At which biaxial strain in the (001) plane does the mean nearest-neighbour distance of FeNiPdPt (Cmmm) reach 2.598 Å, within 0.001 Å? PET-OMat-S calculations in UPET are used to find out. Runs are available only at -0.75, 0, +0.75 and +1.5 %.

At +1.5 %, the starting point, the result is 2.610 Å. The result so far is too high. Since stretching a crystal usually moves its atoms apart, the next run uses +0.75 %, which gives 2.605 Å.

The last two results, joined by a straight line, point to about -0.30 %. We run the nearest available setting, 0 %, and obtain 2.598 Å. The search is complete after three runs, since this value is within the tolerance.